Targeting a given band gap within crystals of space group I-42m

Target: a band gap of 0.83 eV within 0.07 eV, among 12 crystals of space group I-42m. Each candidate was calculated individually with LDA using Quantum ESPRESSO 7.5. The calculations used crystal structures that had been relaxed with PBEsol.

Known values of the mean atomic mass for the candidates are as follows.

| candidate | mean atomic mass (u) |
|---|---|
| CsAg2PS4 | 63.48 |
| RbAg2PS4 | 57.55 |
| Na2CdSiS4 | 39.34 |
| K2CdSiS4 | 43.37 |
| CdAu2SiS4 | 82.83 |
| Al2GaAsN4 | 31.83 |
| Al2GaBN4 | 23.82 |
| Hg4TeS3 | 128.27 |
| Al4AsP3 | 34.47 |
| Zr3HfS8 | 59.05 |
| Zn2InCuS4 | 54.67 |
| CdCu2SiTe4 | 97.25 |

Among crystals of space group I-42m, a higher mean atomic mass has mostly gone with a smaller band gap in earlier results, and the selection was made accordingly.

Starting with K2CdSiS4, the band gap comes out as 1.27 eV. Too high. Moving to a higher mean atomic mass, the next candidate is Zr3HfS8 (59.05 u), which yields 0.78 eV. The result matches the target of 0.83 eV within the tolerance, so this is the crystal sought.